The target is a longitudinal speed of sound of 8.73 km/s, with a tolerance of 0.20 km/s. The candidates are 10 crystals that contain zirconium. The longitudinal speed of sound comes from PBEsol calculations in Quantum ESPRESSO, one crystal at a time.

Below is the volume per atom for every candidate. These values were calculated earlier.

```
candidate	volume per atom (Å³)
ZrIrSb (half-Heusler)	20.737
ZrSiSe (P4/nmm)	17.940
ZrHfSi2O8 (I-4m2)	10.836
Zr2TaB6 (R-3m)	9.674
Zr2VB6 (R-3m)	9.355
ZrPt (Cmcm)	18.637
ZrTi2NbN4 (P4mm)	10.294
BaSrZr2O6 (Pmm2)	14.368
ZrInCu2 (Heusler)	15.901
ZrCu (CsCl type)	16.715
```

Among crystals that contain zirconium, those with a larger volume per atom mostly have a lower longitudinal speed of sound. The search uses this as a guide.

First candidate: ZrSiSe, with a longitudinal speed of sound of 6.09 km/s.

Too low. ZrTi2NbN4 is chosen next for its smaller volume per atom of 10.294 Å³. The result is 8.75 km/s.

The target is met by ZrTi2NbN4, whose value is 8.75 km/s.